At what biaxial strain in the (010) plane does ZrTiPt2Si4 (Pm) reach a volume per atom of 15.43 Å³, within 0.02 Å³? To find out, I run calculations with PBE in VASP. Runs are possible only at the following settings: -1.5, -0.75, 0, +0.75 and +1.5 %.

The first run, at 0 %, gives 15.33 Å³.

So far the result is too low. It is known that stretching a crystal usually gives it more volume. That points to +0.75 % as the next setting, and it gives 15.44 Å³.

With this result inside the tolerance, the search is complete after two runs.